**Matching a wanted change in volume per atom with one of the niobium-doped crystals that contain tin**

To find which of 8 niobium-doped crystals that contain tin has a change in volume per atom of -0.593 %, within 0.030 %, we run r2SCAN calculations in VASP on one candidate at a time. The table below lists the distance to the site's neighbours of every candidate, taken from earlier calculations.

| candidate | crystal structure | defect | mean distance to neighbours (Å) |
|---|---|---|---|
| Sr3Sn2O7 | Cmcm | Nb-doped, cell of 24 atoms | 2.044 |
| ZnSnP2 | I-42d | Nb-doped, cell of 32 atoms | 2.433 |
| ZrHfSn | P-62m | Nb-doped, cell of 27 atoms | 2.818 |
| ZrHf2SnO8 | Pmmm | Nb-doped, cell of 24 atoms | 2.071 |
| Ba2ZrSnO6 | P4/mmm | Nb-doped, cell of 40 atoms | 2.013 |
| Au5Sn | R32 | Nb-doped, cell of 24 atoms | 2.935 |
| Sn4Se3S5 | R3m | Nb-doped, cell of 24 atoms | 2.567 |
| MgCdSn2O6 | R3 | Nb-doped, cell of 40 atoms | 2.025 |

Earlier results for niobium-doped crystals that contain tin show that those with a larger distance to the site's neighbours mostly have a smaller change in volume per atom. We use this to guide the choice. First comes Nb-doped Sr3Sn2O7: 0.306 %. Too high. We pick a crystal with a larger distance to the site's neighbours, Nb-doped ZrHfSn (2.818 Å), and get -0.601 %. This crystal meets the target within the tolerance, and the search ends after two runs.